Screening crystals that contain germanium for a given formation energy

The task is to find, among 10 crystals that contain germanium, a crystal with a formation energy of −1.847 eV/atom, within 0.070 eV/atom. We calculate the formation energy for one candidate after another, with SevenNet-0 in SevenNet 0.13.0. The table below summarizes the volume per atom of each candidate, taken from earlier calculations.

| candidate | structure | volume per atom (Å³) |
|---|---|---|
| VW3Si7Ge | Imm2 | 13.7 |
| Sc2SiGeO7 | Cm | 12.3 |
| ScAuGe | P6_3mc | 19.1 |
| ScNi2Ge2 | I4/mmm | 15.1 |
| Li4HgGeO4 | C2/m | 11.3 |
| GePb3S4 | P4/mmm | 25.7 |
| Si2GeSnO8 | Immm | 9.6 |
| Ge2Sb2Te2Se2S | Cm | 30.1 |
| NiPdGe2 | P2_1/m | 15.1 |
| SiGeSn2O8 | I-4 | 10.5 |

The choice is guided by what earlier results show for crystals that contain germanium. Within this group, a larger volume per atom mostly comes with a higher formation energy.

The first candidate is ScAuGe, and its formation energy comes out as −0.751 eV/atom. This is too high, so we turn to a crystal with a smaller volume per atom: SiGeSn2O8, whose volume per atom is 10.5 Å³. It gives −1.812 eV/atom. With this, the target of −1.847 eV/atom is met, and the search among the crystals ends.